Which of 10 crystals of the WC type has a transverse speed of sound of 2.3 km/s, within 0.1 km/s? We calculate the transverse speed of sound for one candidate at a time, with PBEsol in VASP.

The known values of the mean atomic mass are these:

\begin{tabular}{lr}
\hline
candidate & mean atomic mass (u) \\
\hline
VSe & 64.96 \\
AlAg & 67.43 \\
TaP & 105.96 \\
TiSe & 63.42 \\
PbTe & 167.40 \\
FePd & 81.13 \\
CoPt & 127.01 \\
ZrSe & 85.10 \\
LiPt & 101.01 \\
CuPt & 129.31 \\
\hline
\end{tabular}

Earlier results hold a useful hint for crystals of the WC type. Those with a higher mean atomic mass tend to have a lower transverse speed of sound. So the mean atomic mass guides the search.

The search begins with TaP, which gives 3.4 km/s. The result is too high. A crystal with a higher mean atomic mass should help. We choose PbTe, at 167.40 u, and get 1.2 km/s. A linear estimate through the two most recent results gives a mean atomic mass of about 136.68 u. Of the candidates still available, CuPt lies nearest at 129.31 u, and its result is 2.3 km/s. This crystal meets the target of 2.3 km/s. The search ends after three runs.